The goal is an in-plane stress of 1.98 GPa for SiO2 (P6_222), within 0.30 GPa. We look for the biaxial strain in the (0001) plane that gives it. The runs use PBEsol in Quantum ESPRESSO 7.5. There are runs at -2, -1, +1 and +2 %. Those are the only settings we can use.

We start at +1 %. The result is 1.41 GPa. Right now we are too low. From physics, more stretching needs more tensile stress. So the next run should use +2 %. That run gives 2.82 GPa. The target 1.98 GPa is between two neighbouring settings, +1 % and +2 %. Each result is outside the tolerance. The closer of the two is +1 %, which gives 1.41 GPa. If we connect the two results with a straight line, it reaches the target at about +1.4 %.